**Tuning the density of states near the Fermi level of GeSn (Pm) by share of Ge replaced by P**

At which share of Ge replaced by P does the density of states near the Fermi level of GeSn (Pm) reach 0.136 states/eV per atom, within 0.005 states/eV per atom? Calculations with PBEsol in GPAW answer this. Values are available at 0, 6.25, 12.5 and 25 %. Other settings have no entries.

We start at 25 %. This gives 0.194 states/eV per atom. The first run used a setting at one end of the range. Its result was too high. Only settings on one side are left. The next run uses 6.25 % and gives 0.133 states/eV per atom. This matches the target of 0.136 states/eV per atom within the tolerance. The search stops after two runs.